The question is which of 10 crystals of two elements has a band gap of 8.7 eV, within 0.2 eV. We calculate the band gap one candidate at a time, with G0W0@PBEsol in VASP. The structures used here were not relaxed with the same method. They had been relaxed earlier with PBE. We already know the mean atomic mass of all candidates, as follows.

```
candidate	structure	mean atomic mass (u)
NaF	CsCl type	20.99
Li2O	Pn-3m	9.96
ZrO2	I4_1/amd	41.07
GaN	zinc blende	41.87
SiO2	P3_121	20.03
NaBr	CsCl type	51.45
LiCl	CsCl type	21.20
Si5Ge	P3m1	35.51
GeO2	P3_121	34.88
SnO2	P3_121	50.24
```

Earlier results for crystals of two elements show that those with a higher mean atomic mass mostly have a smaller band gap, and this guides the choice.

The first candidate is GeO2, and its band gap comes out as 5.7 eV. Since the value is too low, we pick a candidate with a lower mean atomic mass. That is SiO2, at 20.03 u, which yields 8.6 eV. With this crystal the target of 8.7 eV is met, and the search ends after two runs.